The question addressed here is which of 11 crystals that contain silicon has an effective hole mass of 1.15 mₑ, within 0.08 mₑ. The effective hole mass is calculated with PBE+D3(BJ) in VASP, one candidate at a time.

The band gap of each candidate is known from earlier calculations and is listed below.

```
candidate            band gap (eV)
SiPbC2 (P6_3mc)                0.3
BaSiN2 (R3m)                   0.8
SiSe2 (Ibam)                   1.5
SiGe5AsP5 (Cm)                 0.4
SiGePb2C4 (P3m1)               0.3
Hg6Si2O7 (C2/m)                1.3
ZnSiN2 (P3m1)                  0.7
SiSb2O5 (Imm2)                 0.6
LiSiH3O3 (Pna2_1)              4.6
TiSi4Sn3S16 (I-4m2)            0.5
GeSiC2 (P-6m2)                 1.3
```

Earlier results for crystals that contain silicon show that those with a larger band gap mostly have a larger effective hole mass. This guides the choice of candidates. The search begins with SiPbC2, which gives 0.26 mₑ. This is too low, so a crystal with a larger band gap is taken next: SiSe2, whose band gap is 1.5 eV. It gives 1.20 mₑ. This crystal is the one looked for, and no further candidates need to be examined.